Determination of the biaxial strain in the plane normal to [001] at which ZnSnO3 (R3c) attains a prescribed width of the top valence band

This problem asks for the biaxial strain in the plane normal to [001] that brings the width of the top valence band of ZnSnO3 (R3c) to 0.43 eV, within 0.01 eV. Each run is a PBE calculation in the unnamed code. The settings for which runs can be made are limited to -4.43, -1.77, -1.52, -0.96 and 0 %. Values between or beyond these cannot be calculated.

Starting at -0.96 %, the calculation gives 0.31 eV.

The value is too low, but the direction in which to move is not yet known. A second run is therefore made at -1.52 %, giving 0.33 eV.

A straight line through the last two runs reaches the target at about -4.32 %. The nearest available setting is -4.43 %, which gives 0.43 eV.

This is within the tolerance, and the search ends here.